## Finding the pressure that gives HfVSi4 (Amm2) a chosen density of states near the Fermi level

The aim is to find the pressure that gives HfVSi4 (Amm2) a density of states near the Fermi level of 0.55 states/eV per atom, to within 0.01 states/eV per atom. Runs with PBE in the unnamed code settle the question. Runs are available only at the following settings: 0, 5, 10 and 20 GPa.

A first run at 0 GPa yields 0.60 states/eV per atom. Since the first value, taken at one end of the available settings, was too high, the remaining candidates all lie on a single side. Next comes 10 GPa, and it gives 0.55 states/eV per atom. This is close enough to 0.55 states/eV per atom, so no further runs are needed.